Tuning the density of ScAl (CsCl type) by biaxial strain in the (111) plane

This entry determines, by PBEsol calculations in VASP 6.6.1, the biaxial strain in the (111) plane at which ScAl (CsCl type) attains a density of 3.10 g/cm³ within 0.01 g/cm³. Calculations can be done at 0, +1.5, +3 and +4.5 % and at no other settings.

The run at 0 % comes first and gives 3.19 g/cm³. I next try +1.5 %, because the current value is too high and stretching a crystal usually lowers its density. The run gives 3.10 g/cm³. This result lies close enough to 3.10 g/cm³, and the search ends after two runs.